Here's the question. At what pressure does the volume per atom of BN (R3m) reach 8.439 Å³, within 0.030 Å³? We answer it with r2SCAN+rVV10 calculations in VASP. The choices are 0, 1.5, 3 and 4.5 GPa. Those are the only settings we can run.

First run: 4.5 GPa. Result: 8.070 Å³. So far the value is too low. We know that pressure lowers the volume per atom. So the next setting is 3 GPa. It gives 8.245 Å³. Put a straight line through those two points. The target sits at roughly 1.3 GPa. We run 1.5 GPa, the nearest setting, and get 8.460 Å³. That is within the tolerance. We stop here.